At which strain along [010] under uniaxial stress does the uniaxial stress of AlGa3As2P2 (Amm2) reach 2.81 GPa, within 0.30 GPa? This is answered by calculations with PBE in VASP 6.6.1. Only the settings -2.4, -1.2, +1.2 and +2.4 % can be computed.

At +1.2 %, the starting point, the result is 1.35 GPa.

So far the value is too low. It is known that more stretching needs more tensile stress. The search therefore moves to +2.4 %, with the result 2.63 GPa.

The target is reached within the tolerance after two runs, and the search ends here.